Identifying a crystal with the required band gap from among crystals that contain oxygen

We require a crystal, from 10 crystals that contain oxygen, whose band gap is 4.1 eV (tolerance 0.1 eV). Each candidate is calculated in turn with VASP at the HSE06 level. The crystal structures were relaxed beforehand with PBE. For guidance, the mean atomic mass of each candidate, already known, is tabulated below.

| candidate | structure | mean atomic mass (u) |
|---|---|---|
| ScGaO3 | C2/m | 32.54 |
| MnWO4 | Cmmm | 50.46 |
| CeIn2PbO6 | R32 | 67.30 |
| ScAlCu2O4 | P-3m1 | 32.88 |
| TiO2 | P4_2/nmc | 26.62 |
| Mg2HfTiO6 | Pmm2 | 37.10 |
| SiGe2SnO8 | Pmmm | 35.00 |
| Mg2SiO4 | P-3m1 | 20.10 |
| Y2SeO2 | I4/mmm | 57.76 |
| HfTiO4 | I-4m2 | 48.39 |

For crystals that contain oxygen, previous results indicate that the band gap is mostly smaller where the mean atomic mass is higher. The choice of the next candidate follows this trend.

The first calculation, for HfTiO4, yields 3.7 eV. This is below the target, so a crystal with a lower mean atomic mass was chosen next: Mg2HfTiO6, whose mean atomic mass is 37.10 u. It gives 4.2 eV. This is the crystal sought, and the search ends after two runs.